For ZrTiSi2 (Pmmn), the pressure is sought at which the lattice parameter a comes to 3.6710 Å, with a tolerance of 0.0040 Å. Each run uses PET-OMat-S as implemented in UPET. The available runs are restricted to the settings 0, 4, 8 and 12 GPa.

Starting at 0 GPa, the calculation returns 3.7031 Å.

As the current value is too high and pressure usually shortens the lattice parameters, the search moves to 4 GPa. The result there is 3.6734 Å. The value is within the tolerance of the target, so the search stops here, after two runs in total.